We are looking for a crystal among 10 crystals of space group I4_1/amd whose density is 2.693 g/cm³ to within 0.200 g/cm³. The density is calculated for one candidate after another, using PBE in the unnamed plane-wave code. The mean atomic mass is already known for every candidate and is listed in the table below.

```
candidate,mean atomic mass (u)
Si2Ge,42.9
ZnRe2,145.9
TaAs3,101.4
F,19.0
PdIrSi4,68.5
MoS2,53.4
Mo2Te,106.5
Be2Si,15.4
InTe2,123.3
As2Te,92.5
```

Earlier results for crystals of space group I4_1/amd show that those with a higher mean atomic mass mostly have a higher density. We used this to guide our choice of candidates.

We begin the search with InTe2 and obtain a density of 6.671 g/cm³. That lies above the target, so we move to PdIrSi4, which has a lower mean atomic mass of 68.5 u. The calculation gives 7.172 g/cm³. With PdIrSi4, the value went the wrong way, contrary to what the rule of thumb suggests. Evidently the mean atomic mass alone does not decide the outcome. We carry on. Since we are above the target, we look for a lower mean atomic mass. For F it is 19.0 u, and the result is 2.795 g/cm³. This crystal fulfils the target of 2.693 g/cm³. It is the one we were looking for, found after three runs.